Target: an electron affinity of 3.80 eV, within 0.05 eV, among 9 films with (010) faces. Method: RPBE in VASP 6.6.1, one candidate per run. The geometries come from a prior relaxation with PBE, a method other than the one used for the properties. Earlier calculations give the band gap for every candidate, as the following table shows.

```
candidate             crystal structure                    film  band gap (eV)
ZrHfO4(010)                          Pc                  15.9 Å           3.82
LiBC5(010)                         Amm2                  11.5 Å           0.31
Zn2Cd2Hg2Te3Se3(010)                  –  9 Å, Se at the surface           0.89
AlIn2AsP2(010)                     Imm2                  12.4 Å           1.31
ZnCd2Se2S(010)                       Cm                   8.4 Å           1.70
TiO2(010)                          Pnma                   3.8 Å           3.60
AlGaInAs3(010)                     Imm2                   8.3 Å           1.13
Ge2BiSbTe5(010)                      Cm                  12.3 Å           0.71
Si3Ge(010)                       P2_1/m         5.8 Å, H-capped           2.14
```

For films with (010) faces, earlier results suggest that the band gap and the electron affinity mostly move in opposite directions. Candidates with a larger band gap are therefore expected to have a smaller electron affinity. The first run is for LiBC5(010) and gives 4.82 eV. The value is too high. We move to a larger band gap and take Si3Ge(010) (2.14 eV), which gives 2.99 eV. A straight line through the last two results puts the target at a band gap of about 1.33 eV. Of the remaining candidates, AlIn2AsP2(010) comes nearest (1.31 eV), and it gives 3.79 eV. The deviation is within the tolerance. The crystal sought has therefore been found after three runs.